The aim is to find the biaxial strain in the (0001) plane at which the mean nearest-neighbour distance of SiGe (P3m1) reaches 2.3988 Å, to within 0.0009 Å. Calculations with r2SCAN in the unnamed code are used for this. The available settings are limited to 0, +1.5, +3 and +4.5 %.

A first run at +4.5 % yields 2.4165 Å.

So far the value is too high. It is known that stretching a crystal usually moves its atoms apart. Accordingly, +3 % is tried next and gives 2.4134 Å.

That moved towards the target but fell short. Going further, to 0 %, gives 2.3988 Å.

The result is close enough to the target, and no further runs are needed.